The volume per atom of Cu3AuSn4 (P2/m) as the pressure is varied

In this exercise we ask at which pressure the volume per atom of Cu3AuSn4 (P2/m) reaches 19.8 Å³, within 0.1 Å³. We answer the question with PBE calculations in VASP. Keep in mind that runs are available only at 0, 1.5, 3 and 4.5 GPa, so the answer has to be one of these values.

The first calculation, at 0 GPa, yields 20.5 Å³. Our current result is too high, and we know that pressure lowers the volume per atom. This tells us which side of the range to search, and the next run, with 3 GPa, gives 19.8 Å³. That is close enough to the target of 19.8 Å³, and the search stops after two runs.